Out of 16 crystals that contain nitrogen, the aim was to find one with a density of states near the Fermi level of 0.73 states/eV per atom, allowing 0.02 states/eV per atom. Candidates were calculated one after another with PBE in GPAW 26.7.0. Earlier calculations had given the mean nearest-neighbour distance for every candidate. These values are collected in the following table.

| candidate | structure | mean nearest-neighbour distance (Å) |
|---|---|---|
| CrFeCN | P3m1 | 1.9133 |
| In4Sb3N | P-43m | 2.4971 |
| Cu2BrN | P-4m2 | 2.1077 |
| TaWCN | P3m1 | 2.2140 |
| TaMoN2 | Pnnm | 2.2030 |
| Ti2TaNbN4 | P2/m | 2.1479 |
| Mn2Co2N | Cmmm | 1.9145 |
| Hf2NbCN2 | Imm2 | 2.2393 |
| In3PN2 | P3m1 | 2.2420 |
| Cu2NCl | P-4m2 | 2.0700 |
| AlFePN | P3m1 | 2.0291 |
| Zr2PN | R-3m | 2.4032 |
| TaNb2CN2 | P3m1 | 2.2298 |
| TaNbN2 | Pmm2 | 2.2267 |
| Nb4WC2N3 | P-6m2 | 2.2203 |
| HfNbCN | P4/mmm | 2.2514 |

For crystals that contain nitrogen, earlier results indicated that a larger mean nearest-neighbour distance mostly went with a lower density of states near the Fermi level. We used this to choose among the candidates.

A first run was made for Nb4WC2N3, giving 0.36 states/eV per atom. Since the value was below the target, the search moved to a smaller mean nearest-neighbour distance with Mn2Co2N, at 1.9145 Å, which gave 0.70 states/eV per atom. The value lay below the target, so the search moved to a smaller mean nearest-neighbour distance. For CrFeCN, with 1.9133 Å, the calculation gave 0.72 states/eV per atom. The search was finished after three runs: the value for CrFeCN came to 0.72 states/eV per atom.